**Selecting one of the crystals of two elements by its quasiparticle mass enhancement**

Which of 11 crystals of two elements reaches a quasiparticle mass enhancement of 1.163, within 0.010? To answer this, I computed the quasiparticle mass enhancement of one candidate at a time with PBEsol+DMFT in w2dynamics 1.1.5 on the bands of Quantum ESPRESSO 7.5. The crystal structures were relaxed beforehand with r2SCAN. DMFT describes the paramagnet at 600 K.

From earlier calculations, I compiled the maximum instantaneous d-shell moment of all candidates, as listed below.

```
candidate,structure,max. instantaneous moment of a d shell (μB)
Pd3Sn,Cu3Au type,0.673
RhIr,R-3m,1.292
NbS,P6_3/mmc,1.771
Al3Ni,Pmmm,0.979
RhSn2,fluorite,1.108
CoGe2,I4/mmm,1.402
TaPd,R-3m,0.780
Ti3In,Cu3Au type,1.698
VPt2,Immm,1.910
AlNi,C2/m,0.946
NiSi,rock salt,0.968
```

For crystals of two elements, previous results indicate that the quasiparticle mass enhancement is mostly larger when the maximum instantaneous d-shell moment is larger. This guided my selection. My first calculation was for CoGe2, giving 1.290. With the result too high, I selected AlNi, which has a smaller maximum instantaneous d-shell moment of 0.946 μB. It yielded 1.182. A straight line through the last two results puts the target at a maximum instantaneous d-shell moment of about 0.866 μB. Of the remaining candidates, TaPd comes closest, at 0.780 μB, and it gave 1.011. After three runs, the search ends without a match. The results so far, together with the rule that guided the search, place the wanted crystal at a maximum instantaneous d-shell moment between 0.780 μB and 0.946 μB, yet none of the untried candidates falls in that interval. The closest value I obtained was 1.182, for AlNi.